### Selecting from crystals of three elements by shear modulus

Target: a shear modulus of 63 GPa within 2 GPa, among 9 crystals of three elements. Each candidate is calculated in turn with revPBE+D3 in SIESTA. The volume per atom of the candidates, from earlier calculations:

\begin{tabular}{lr}
\hline
candidate & volume per atom (Å³) \\
\hline
Zn2CdTe3 (C222\_1) & 30.98 \\
GaIn2Sb3 (I-4m2) & 33.86 \\
MgSiN2 (I-42d) & 10.72 \\
Cd3SeS2 (Imm2) & 26.31 \\
MgSiAs2 (I-42d) & 23.53 \\
Sr2CaO3 (P-3m1) & 16.17 \\
Al5BiP4 (I-4) & 22.40 \\
Na9SbP2 (Immm) & 22.87 \\
GaIn2As3 (I-4m2) & 27.46 \\
\hline
\end{tabular}

The search is guided by earlier results for crystals of three elements: where the volume per atom is larger, the shear modulus is mostly lower. First candidate: Cd3SeS2, 12 GPa. Since the result falls short, the next pick has a smaller volume per atom: Sr2CaO3 at 16.17 Å³, yielding 63 GPa. Close enough to 63 GPa, so this is the crystal sought.